## Search over biaxial strain in the (10-10) plane for the volume per atom of ZnS (P6_3mc)

At which biaxial strain in the (10-10) plane does ZnS (P6_3mc) have a volume per atom of 19.70 Å³, within 0.02 Å³? To be answered by PET-MAD-S 1.6 calculations in UPET 0.3.1. Runs are available only at -1, -0.5, 0, +0.5 and +1 %.

First run at 0 % gives 19.59 Å³. Value so far is too low. Since stretching a crystal usually gives it more volume, the next setting is +1 %, which gives 19.83 Å³.

Estimate by straight line: +0.46 %. Next run at +0.5 %: 19.71 Å³. The result is close enough to 19.70 Å³. Search ends.

All runs described above, in the order they were made:

```
strain (%)	volume per atom (Å³)
0	19.59
1	19.83
0.5	19.71
```